## Locating the biaxial strain in the (010) plane at which BN (Fmm2) attains a given volume per atom

For BN (Fmm2), the question is which biaxial strain in the (010) plane brings the volume per atom to 9.00 Å³, within 0.05 Å³. This is answered by calculations with GFN1-xTB in tblite 0.8.0. Runs are limited to -3, -1.5, 0, +1.5 and +3 %, and no intermediate settings are available.

At +3 %, the starting point, the result is 9.78 Å³. So far the value is too high. It is known that stretching a crystal usually gives it more volume. The search therefore moves to +1.5 %, which gives 9.54 Å³. Drawing a straight line through the two most recent points gives about −1.9 % for the target. The closest setting we can use is −1.5 %, and it yields 9.03 Å³. The deviation from the target is now within the tolerance. In all, three runs were made.